## Finding a crystal with a chosen electron affinity among films with (11-20) faces that contain oxygen

The electron affinity of 10 films with (11-20) faces that contain oxygen is to be calculated with LDA in CP2K 2026.2, one candidate at a time, until one meets 2.005 eV within 0.200 eV.

The candidates and their mean nearest-neighbour distances, known from earlier calculations, are listed below.

| candidate | crystal structure | film | mean nearest-neighbour distance (Å) |
|---|---|---|---|
| Zn5Cd3Hg2O10(11-20) | – | 8 Å, Hg at the surface | 1.955 |
| KScO2(11-20) | R-3m | 6.4 Å | 2.145 |
| CdGeO3(11-20) | R-3c | 5.3 Å | 1.897 |
| Y2O3(11-20) | P-3m1 | 7.3 Å | 2.140 |
| ScZnAlO4(11-20) | R3m | 6.5 Å | 1.860 |
| Zn5Cd3Sn2O10(11-20) | – | 8 Å, Sn at the surface | 1.970 |
| Mg2Zn5Cd3O10(11-20) | – | 8 Å, Mg at the surface | 1.950 |
| ZnCdO2(11-20) | – | 8 Å, Cd at the surface | 1.965 |
| LaYO3(11-20) | P3m1 | 5.7 Å | 2.183 |
| LaCuO2(11-20) | R-3m | 7.7 Å | 1.902 |

For films with (11-20) faces that contain oxygen, earlier results indicate that the electron affinity is mostly smaller where the mean nearest-neighbour distance is larger, and the search made use of this. We begin with Zn5Cd3Sn2O10(11-20), which gives 4.287 eV. The value exceeds the target, so the next candidate has a larger mean nearest-neighbour distance. This is Y2O3(11-20), with 2.140 Å, and it gives 1.841 eV. With 1.841 eV, Y2O3(11-20) meets the target of 2.005 eV, and the search ends after two runs.